Looking for an effective hole mass of 0.39 mₑ within 0.05 mₑ among 9 crystals that contain potassium, calculating one candidate at a time with WC in FLEUR. Before these calculations, all structures had been relaxed with PBEsol.

Below is the minimum direct gap per candidate, as found in earlier calculations.

```
candidate         structure  minimum direct gap (eV)
RbK5I6                 C2/m                      3.9
KSnF3      cubic perovskite                      1.5
KYS2                   R-3m                      2.9
KPbCl3     cubic perovskite                      1.8
KYO2                   R-3m                      4.2
K2MgHfO4               C2/m                      3.8
KYSe2                  R-3m                      2.6
KNbO2              P6_3/mmc                      1.5
KCl               rock salt                      5.2
```

The choice is guided by earlier results for crystals that contain potassium, where a larger minimum direct gap mostly came with a larger effective hole mass.

We started with KYS2. Its effective hole mass comes out at 0.54 mₑ. The last result is above the target, so the search moves to a smaller minimum direct gap. KYSe2, with 2.6 eV, gives 0.42 mₑ. This is the crystal we were looking for, found after two runs.